We seek the strain along [100] under uniaxial stress at which SnO2 (rutile) has a band gap of 2.706 eV. A deviation of 0.004 eV is accepted. The band gap is calculated with HSE06@PBE, using GPAW. The geometries were not relaxed with the same method. They had been relaxed with PBEsol in advance. Runs are possible at -2, -1, 0, +1 and +2 %, and at no other setting.

We begin at 0 %. The result is 2.726 eV. So far the value is too high. To learn which way to go, we calculate at +1 % as well. This gives 2.705 eV. The result is close enough to 2.706 eV. The search is complete after two runs. By interpolation, the setting for exactly 2.706 eV is about +0.95 %.